Our goal is a crystal with an elastic constant C44 of 15 GPa, allowing 3 GPa either way. There are 12 crystals of three elements to choose from, and each calculation, done with PET-OMat-S in UPET 0.3.1, covers one of them. From earlier calculations we already know the mean nearest-neighbour distance of every candidate:

\begin{tabular}{lr}
\hline
candidate & mean nearest-neighbour distance (Å) \\
\hline
Be4SeS3 (P-43m) & 2.1354 \\
ZnCd3N (Pm-3m) & 2.5111 \\
Ba2PBr (R-3m) & 3.2932 \\
Gd3AlGe (Pm-3m) & 2.9319 \\
Zr3HfN4 (P4/mmm) & 2.2671 \\
Hg6Se5S (P3m1) & 2.6847 \\
Co3Cu3Sb2 (P4mm) & 2.6267 \\
NbSi4C5 (P3m1) & 1.9236 \\
Li2CdPb (Heusler) & 2.9706 \\
Ni2CuSn (F-43m) & 2.5907 \\
TiNb2N3 (P4/mmm) & 2.1681 \\
AlGaMo6 (Pm-3) & 2.5463 \\
\hline
\end{tabular}

This trend holds for crystals of three elements in earlier results: a larger mean nearest-neighbour distance mostly comes with a lower elastic constant C44. It helps us decide which candidate to try.

We start with Be4SeS3, which gives 77 GPa.

That's above the target. Next is Gd3AlGe, whose mean nearest-neighbour distance is larger at 2.9319 Å, and it gives 40 GPa.

Too high a result points to a larger mean nearest-neighbour distance, and Ba2PBr, at 3.2932 Å, is calculated next, yielding 14 GPa.

So this crystal is the one we were looking for.